Among 8 crystals of 5 elements, we look for one with a mean nearest-neighbour distance of 2.78 Å ± 0.02 Å. Candidates are calculated one by one with SevenNet-0 in SevenNet.

The following table gives the mean atomic mass, already known, for each candidate.

| candidate | structure | mean atomic mass (u) |
|---|---|---|
| MgAlGa3CdO8 | R3m | 36 |
| MgZn2Cd3Se2S4 | P3m1 | 65 |
| La2Ga2SbAsP2 | Pmm2 | 84 |
| BaSrCuWO6 | I-4 | 57 |
| Mg2Zn2SiSnO8 | C2/m | 32 |
| Hg2Pb2Te2SeS | Pmm2 | 148 |
| HfTiTaNbO8 | P-1 | 52 |
| KBaZrNbO6 | F-43m | 46 |

Earlier results for crystals of 5 elements show that those with a higher mean atomic mass mostly have a larger mean nearest-neighbour distance. This guides the choice.

1. We begin with La2Ga2SbAsP2. Its mean nearest-neighbour distance comes out as 2.58 Å.
2. Since the value falls short of the target, we pick Hg2Pb2Te2SeS, with a higher mean atomic mass of 148 u. Its result is 2.78 Å.

With this result, the crystal fits the target of 2.78 Å, and no further candidates are needed. The search took two runs.